Using LAMMPS at the rigid-ion Morse level, I search 13 crystals of space group Cm that contain oxygen for a Debye temperature of 648 K, with a tolerance of 10 K, calculating one candidate at a time. Each candidate's mean atomic mass is known in advance, as listed in the following table.

| candidate | mean atomic mass (u) |
|---|---|
| Zn5CoO6 | 40.2 |
| Mg2ZrTi3O10 | 27.7 |
| ZnNiO2 | 39.0 |
| Mg2TiSn3O10 | 38.3 |
| ScAlO3 | 24.0 |
| ZnCoO2 | 39.1 |
| Mg2Ti3SnO10 | 29.4 |
| MgCo5O6 | 34.6 |
| MgZnSiO4 | 26.0 |
| Mg2SiGeO6 | 24.5 |
| Li4SiGeO6 | 18.7 |
| MgZnSi2O6 | 24.2 |
| Mg4Zn3O7 | 29.0 |

I guide the selection by a trend seen in earlier results for crystals of space group Cm that contain oxygen: a higher mean atomic mass mostly comes with a lower Debye temperature. The first candidate is ZnCoO2, for which I obtain 374 K. Too low. A crystal with a lower mean atomic mass comes next, namely Mg2SiGeO6 at 24.5 u, which gives 650 K. I therefore take this crystal as the one I was looking for, since its result meets the target within the tolerance. In total I made two runs.